The aim was to find which of 12 crystals of space group P2/m had a Debye temperature of 165 K, within 20 K. The Debye temperature was calculated for one candidate at a time with PET-OMat-S in UPET 0.3.1.

Each candidate's volume per atom, as obtained in earlier calculations, is given in the following table.

| candidate | volume per atom (Å³) |
|---|---|
| HfTiNb2N4 | 10.9 |
| CoNiIrRuSi8 | 14.3 |
| CrMo3N4 | 9.6 |
| HfNb2WN4 | 11.0 |
| HfTi2MoC4 | 10.7 |
| Co2NiPtSi8 | 13.7 |
| Co4NiCu2Ir | 11.7 |
| FeRuTe2Se2 | 20.1 |
| Al2NiCu | 13.0 |
| Zr3HfCu2 | 19.2 |
| TiNb2CrN4 | 10.1 |
| CuAu3Sn4 | 22.8 |

Among crystals of space group P2/m, a larger volume per atom had mostly gone with a lower Debye temperature in earlier results. The search used this as a guide, within crystals of space group P2/m only.

The first calculation, for TiNb2CrN4, returned 580 K.

Too high. A larger volume per atom was sought, and FeRuTe2Se2, at 20.1 Å³, gave 342 K.

Since the value exceeded the target, CuAu3Sn4 was chosen for its larger volume per atom of 22.8 Å³. Its result was 179 K.

With this result inside the tolerance, the crystal was identified and no further candidates were examined. The search used three runs.